### Selecting from crystals that contain tin by minimum direct gap

The question is which of 12 crystals that contain tin has a minimum direct gap of 1.289 eV within 0.100 eV. To answer it, we calculate the minimum direct gap with r2SCAN+rVV10 in the unnamed code, taking the candidates one by one.

The table below gives the formation energy of every candidate, taken from earlier calculations.

| candidate | structure | formation energy (eV/atom) |
|---|---|---|
| Zr2SiSnO8 | Cmm2 | -2.9805 |
| Sn3TeSeS | P3m1 | -0.3919 |
| HfSnS4 | P2/m | -1.1812 |
| SnC | P6_3mc | 0.6747 |
| CaSnO3 | R-3 | -2.5554 |
| Sn4Te2SeS | Pm | -0.3742 |
| Zn4SiGeSn2O12 | R3 | -1.9223 |
| K2SnPbCl6 | P4/mmm | -1.6100 |
| SnPbF4 | P4/nmm | -2.5309 |
| ZrSnSe4 | P-3m1 | -1.0085 |
| Si2Sn | P3m1 | 0.1555 |
| GeSnBi4Te8 | C2/m | -0.2319 |

Among crystals that contain tin, a higher formation energy has mostly gone together with a smaller minimum direct gap in earlier results. We use this trend to decide which candidate to try next.

The search opens with Si2Sn, whose calculated minimum direct gap is 0.358 eV.

As the last result is too low, we pick Sn3TeSeS, whose formation energy of -0.3919 eV/atom is lower, and find 0.385 eV.

To raise the result, a candidate with a lower formation energy is selected: HfSnS4 (-1.1812 eV/atom), giving 1.100 eV.

The straight line through the two most recent results reaches the target at a formation energy of about -1.3898 eV/atom. Choosing the nearest remaining crystal, K2SnPbCl6 with -1.6100 eV/atom, we find 1.352 eV.

Since this is within the tolerance of the target, this crystal is the one we were looking for.